## Crystals of the Cu3Au type and the search for a wanted minimum optical phonon frequency

Which of 8 crystals of the Cu3Au type has a minimum optical phonon frequency of 189.6 cm⁻¹, within 6.0 cm⁻¹? We calculate the minimum optical phonon frequency with WC in SIESTA, one candidate at a time.

Previous calculations provide the mean nearest-neighbour distance of all candidates, and the following table summarizes them.

```
candidate  mean nearest-neighbour distance (Å)
TiAl3                                     2.80
Li3Ti                                     2.92
Ni3Pd                                     2.54
Ni3Ru                                     2.51
CaIn3                                     3.29
BaIn3                                     3.49
SrIn3                                     3.39
Li3Cu                                     2.75
```

The choice of the next candidate follows a trend seen in earlier results for crystals of the Cu3Au type: a larger mean nearest-neighbour distance mostly comes with a lower minimum optical phonon frequency.

1. A first calculation, for BaIn3, returns 30.3 cm⁻¹.
2. The value lies below the target. We therefore choose Li3Cu, with a smaller mean nearest-neighbour distance of 2.75 Å, and obtain 190.1 cm⁻¹.

Here the result agrees with the target of 189.6 cm⁻¹, which identifies this crystal as the one sought.